Our target is a minimum direct gap of 1.082 eV for YGaInN3 (C2/m), within 0.020 eV. We vary the pressure and calculate each setting with PBEsol in VASP. Here the calculation accepts only a few settings, namely 0, 3, 6 and 12 GPa.

We begin at 0 GPa, which gives 0.893 eV. Our first choice is the setting at one end of the range, and the result is too low. Only one side is left to search. We continue with 6 GPa, which gives 1.085 eV. That value lies close enough to the target, 1.082 eV, and we stop after two runs. For exactly 1.082 eV, interpolation between the runs suggests about 5.91 GPa.